At what strain along [100] under uniaxial stress does the minimum direct gap of MgZn3O4 (Amm2) come to 1.250 eV, within 0.002 eV? This is settled by calculations with VASP 6.6.1 using PBEsol. In practice this question can only be addressed at -2, -1, 0, +1 and +2 %, since these are the only settings at which runs are possible.

At 0 %, the initial calculation yields 1.220 eV. The first value undershoots, and to learn which way to proceed a run at +2 % is added, which gives 1.254 eV. The values at 0 % and +2 % fall on either side of the target, which leads to a calculation at +1 % between them, with the result 1.250 eV. As this result falls within the tolerance around the target of 1.250 eV, the search stopped at this point.